The biaxial strain in the (001) plane that brings the volume per atom of VH2 (fluorite) to 6.181 Å³ ± 0.006 Å³ is sought, using PET-OMat-S in UPET. Calculations can be set up at -1.5, -1, -0.5 and 0 % and at no other settings.

The search begins at 0 %, with a result of 6.234 Å³. The value is too high. Since stretching a crystal usually gives it more volume, the next run uses -1 %, which gives 6.170 Å³. Next is -0.5 %, between -1 % and 0 %, which bracket the target. It gives 6.202 Å³. Look at -1 % and -0.5 %. No other setting lies between them. The target of 6.181 Å³ falls between their results. But both results miss the tolerance. So the search ends with -1 % as the closest, at 6.170 Å³. Drawing a straight line between the two results gives about -0.83 %.

The following table summarizes each run in the sequence in which it was carried out.

<table>
<tr><th>strain (%)</th><th>volume per atom (Å³)</th></tr>
<tr><td>0</td><td>6.234</td></tr>
<tr><td>-1</td><td>6.170</td></tr>
<tr><td>-0.5</td><td>6.202</td></tr>
</table>